My target is a volume per atom of 14.209 Å³ for Ti4CoNiCu2 (P4mm), with a tolerance of 0.030 Å³. I vary the biaxial strain in the (110) plane and calculate each setting with PBE in VASP. For this question I am limited to the settings 0, +1.2, +2.4 and +3.6 %, and I cannot place runs between them.

My first calculation was at 0 %. The result is 14.001 Å³. The value so far was too low. Since stretching a crystal usually gives it more volume, I moved to +2.4 %, on the side this points to, and obtained 14.402 Å³. On a linear estimate through the last two runs, the target lies at about +1.2 %. I used +1.2 %, the nearest available, and obtained 14.200 Å³. This is within the tolerance, so I stopped the search after three runs.